The ionisation energy of films that contain zinc: locating a match

We search among 11 films that contain zinc for one with an ionisation energy of 5.64 eV within 0.05 eV, computing one candidate after the other with r2SCAN in VASP 6.6.1. We start from the band gap of the candidates, which earlier calculations provide and the following table shows.

```
candidate,crystal structure,film,band gap (eV)
Zn3SO2(110),Cmc2_1,10.2 Å,2.195
MnZnS2(11-20),P3m1,5.8 Å,1.527
MgZnSeS(11-20),R3m,4.0 Å,3.542
ZnCdHgTe3(010),Imm2,6.7 Å,1.499
MgZn2O3(010),Imm2,14.5 Å,2.100
Mg3ZnCd2Te6(010),Cm,20.4 Å,2.130
ZnF2(110),rutile,6.8 Å,4.005
MgZnTe2(11-20),P3m1,4.4 Å,3.358
TiZnO3(0001),R-3,4.6 Å,3.293
MgZn3Cd2S6(10-10),P31m,17.6 Å,2.637
SrZn2N2(11-20),P-3m1,5.4 Å,0.318
```

Among films that contain zinc, a larger band gap mostly goes with a higher ionisation energy, according to earlier results. This guides our choice of candidates. A first calculation for MgZnSeS(11-20) yields 6.56 eV. We need a smaller band gap and take MgZn3Cd2S6(10-10), with 2.637 eV. It returns 6.37 eV. Since the value is too high, we choose MgZn2O3(010), with a smaller band gap of 2.100 eV, and obtain 6.30 eV. That is too high, so we take a crystal with a smaller band gap: ZnCdHgTe3(010), with 1.499 eV. It gives 5.27 eV. Fitting a straight line to the last two results places the target at a band gap of about 1.715 eV. MnZnS2(11-20), at 1.527 eV, is the closest of those left, and its result is 5.42 eV. The search uses five runs in total. Its results and its guiding rule narrow the band gap down to the range between 1.527 eV and 2.100 eV. The list of untried candidates contains nothing in that range, so we end the search with MnZnS2(11-20) as the closest case, at 5.42 eV.